Searching over the strain along the line at right angles to a shortest lattice vector under uniaxial stress for a wanted band gap in BiSb3Te5Se (single layer)

The question is at what strain along the line at right angles to a shortest lattice vector under uniaxial stress the band gap of BiSb3Te5Se (single layer) equals 0.889 eV, give or take 0.010 eV. Each run is an r2SCAN calculation in VASP 6.6.1. Keep in mind that runs are restricted to 0, +1, +2 and +4 %.

At 0 %, the result is 0.936 eV. We started at the end of the range, and the result came out too high. That leaves settings on one side only. Next is +1 %, which gives 0.886 eV. Good enough. The search is finished. If exactly 0.889 eV is wanted, interpolation between runs points to about +0.94 %.